One candidate at a time, the electron affinity of 14 films that contain magnesium is calculated with PBE in VASP 6.6.1 until one comes to 3.172 eV, within 0.070 eV. The crystal structures had been relaxed beforehand with PBEsol. The band gap of each candidate is known from previous calculations:

| candidate | crystal structure | film | band gap (eV) |
|---|---|---|---|
| Mg3Cd2O5(010) | Immm | 8.9 Å | 1.66 |
| MgSiN2(110) | I-42d | 14.7 Å | 2.75 |
| Mg3H2I2Cl2(100) | – | 7 Å, I at the surface | 2.49 |
| Mg3ZnO4(10-10) | – | 12 Å, Zn at the surface | 2.17 |
| Mg3H2Cl2F2(100) | – | 7 Å, F at the surface | 4.71 |
| MgZnPI(11-20) | P3m1 | 8.5 Å | 1.64 |
| Mg2ZnO3(001) | I4/mmm | 19.0 Å | 2.19 |
| Mg3Zn2O5(110) | I4/mmm | 8.5 Å | 2.18 |
| MgSiO3(100) | C2/m | 5.2 Å | 2.94 |
| MgZnO2(11-20) | P3m1 | 9.8 Å | 2.11 |
| MgO(10-10) | – | 12 Å, Mg at the surface | 3.14 |
| MgZnCdTe3(10-10) | P6_3mc | 11.6 Å | 1.61 |
| Mg2ZnCdO4(11-20) | R-3m | 7.7 Å | 0.51 |
| Mg2P2O7(110) | C2/m | 15.0 Å | 5.02 |

For films that contain magnesium, previous results link a larger band gap to a smaller electron affinity in most cases, which informs the next choice.

1. Starting with MgO(10-10) gives an electron affinity of 2.156 eV.
2. To bring the value up, MgZnCdTe3(10-10) is taken next, with a smaller band gap of 1.61 eV. It gives 3.679 eV.
3. Linear estimate: band gap about 2.12 eV. Nearest remaining candidate: MgZnO2(11-20), at 2.11 eV. Result: 3.580 eV.
4. This is too high, so the next candidate has a larger band gap: MgSiN2(110), with 2.75 eV. It gives 2.550 eV.
5. From the last two points, a linear estimate points to a band gap of roughly 2.36 eV. Mg3H2I2Cl2(100), with 2.49 eV, is the nearest candidate left. Its result is 3.143 eV.

This is the crystal sought, and the search ends.